## Finding the strain along [0001] under uniaxial stress that gives In6SbAs3P2 (P31m) a chosen density

At what strain along [0001] under uniaxial stress does In6SbAs3P2 (P31m) reach a density of 5.478 g/cm³, to within 0.004 g/cm³? Calculations with PBEsol in the unnamed code answer this. Only the settings -3, -2, -1 and 0 % are available for runs.

The search begins with a run at 0 %, giving 5.395 g/cm³. The current value is too low. It is known that stretching a crystal usually lowers its density, so −1 % is the sensible next step. The run at −1 % gives 5.425 g/cm³. A linear estimate from the last two runs gives about −2.8 %. The nearest setting we can use is −3 %, and it yields 5.479 g/cm³. This meets the target of 5.478 g/cm³ within the tolerance, so no further runs are needed.